The task is to find, among 13 crystals that contain copper, a crystal whose maximum atomic spin moment is 0.64 μB within 0.10 μB. Calculations with LDA in GPAW treat one candidate after another. Previous calculations supply the following values of mean nearest-neighbour distance:

```
candidate,structure,mean nearest-neighbour distance (Å)
Co2CuAg,Pmm2,2.468
CoCu,WC type,2.429
CrCu5,Cmmm,2.496
Co4Cu3Ag,P-6m2,2.444
Cu2Cl3,R-3c,2.368
MnAlCu2,Heusler,2.497
HfCu,CsCl type,2.738
CoCu,CsCl type,2.392
FeCu3,Cu3Au type,2.503
Cu4O3,I4_1/amd,1.839
RbInCuN2,P-4m2,2.290
Fe3Cu,Cu3Au type,2.452
CoCu2,fluorite,2.318
```

Among crystals that contain copper, a larger mean nearest-neighbour distance has mostly gone with a larger maximum atomic spin moment in earlier results, and the search uses this.

First comes CoCu (WC type), whose maximum atomic spin moment is 1.36 μB. Too high. The next candidate should have a smaller mean nearest-neighbour distance, so we take RbInCuN2 (2.290 Å). Its result is 0.34 μB. Based on a straight line through the last two values, the target lies at a mean nearest-neighbour distance of approximately 2.331 Å. The closest candidate not yet calculated is CoCu2, at 2.318 Å, and its result is 1.28 μB. No crystal meeting the condition was found in three runs. Taken together with the guiding rule, the results narrow the wanted mean nearest-neighbour distance to the interval between 2.290 Å and 2.318 Å. The untried candidates all lie outside it, so the search ends. The closest value obtained was 0.34 μB, for RbInCuN2.